# Finding a set ionisation energy among single layers

Among 10 single layers, which one has an ionisation energy of 7.29 eV, within 0.07 eV? HSE06 calculations in VASP 6.6.1 are run for one candidate at a time. The calculations use structures relaxed beforehand with r2SCAN.

The band gap of each candidate is known from earlier calculations. The table lists them.

\begin{tabular}{lr}
\hline
candidate & band gap (eV) \\
\hline
HfSn3S8 & 1.7 \\
B2AsN & 2.2 \\
Zr4TeSe3S4 & 1.0 \\
PbSb2Te4 & 1.1 \\
TiBr3 & 2.5 \\
B2PN & 2.8 \\
Pt3Se4S2 & 2.0 \\
MnBr2 & 4.2 \\
TiSeS & 1.4 \\
B2SbN & 0.9 \\
\hline
\end{tabular}

For single layers, band gap and ionisation energy mostly rise together: a larger band gap, a higher ionisation energy. This guides which candidate comes next. TiBr3 is calculated first. It gives 6.78 eV. This is too low. The next candidate is B2PN, whose band gap is larger, at 2.8 eV. It gives 6.15 eV. The result for B2PN moved away from the target, against the rule of thumb. So the band gap is not all that counts. The search goes on. Because the value is below the target, MnBr2 is tried next, since its band gap of 4.2 eV is larger. It returns 7.27 eV. This is the crystal searched for. The search ends.